The target is a volume per atom of 18.84 Å³ for ZnS (zinc blende), with a tolerance of 0.03 Å³. The setting varied is biaxial strain in the (001) plane, and each point is calculated with PBEsol in Quantum ESPRESSO. The accessible settings are limited to -2, -1, 0, +1 and +2 %.

A first calculation at 0 % returns 19.15 Å³. The search moves to -1 %, because the value is too high and stretching a crystal usually gives it more volume. The result there is 19.00 Å³.

A straight line through the two latest results crosses the target at roughly -2.1 %. With -2 % as the nearest available setting, the run gives 18.84 Å³. With the result this close to 18.84 Å³, within the tolerance, no further runs are needed. The search took three runs.